Search over strain along [010] under uniaxial stress for a target maximum atomic spin moment in FeSe (Cmme)

For FeSe (Cmme), the goal is a maximum atomic spin moment of 1.87 μB within 0.01 μB, and the strain along [010] under uniaxial stress that gives it is sought through LDA calculations in CP2K 2026.2. The crystal structures had been relaxed with rev-vdW-DF2 before these calculations. Only the settings -1.5, 0, +1.5 and +3 % were available for the runs.

A first run is made at 0 % and gives 1.90 μB. The result lies above the target. To find out which way to move, the next run is made at -1.5 %, which gives 1.87 μB. This is within the tolerance, and the search ends after two runs.